## Nb2O5 (C2/m): setting the mean nearest-neighbour distance by strain along [001] under uniaxial stress

At which strain along [001] under uniaxial stress does Nb2O5 (C2/m) reach a mean nearest-neighbour distance of 1.840 Å, to within 0.001 Å? This is settled by HSE06 calculations run in VASP 6.6.1. Runs can be done at -1.2, 0, +1.2 and +2.4 % only.

Run 1, at +2.4 %, comes out at 1.837 Å.

Undershoot on run one, taken at the limit of the settings. Moving inward to +1.2 %, the value is 1.840 Å.

Close enough to 1.840 Å. Done after two runs.